### Search over biaxial strain in the (100) plane for a chosen in-plane stress in Co5Pd3 (Pm)

Runs with MEAM in LAMMPS are used to find the biaxial strain in the (100) plane at which Co5Pd3 (Pm) has an in-plane stress of -1.71 GPa, to within 0.40 GPa. Calculations are available only at the following settings: -1, -0.5, +0.5 and +1 %.

Starting at -1 %, the result is -3.71 GPa.
Because more stretching needs more tensile stress, a value that is too low points the search towards +0.5 %, where the result is 1.74 GPa.
A linear estimate from the last two runs puts the target at about -0.45 %. The closest setting available is -0.5 %, and it gives -1.81 GPa.
The result agrees with the target of -1.71 GPa within the tolerance, so the search stops here.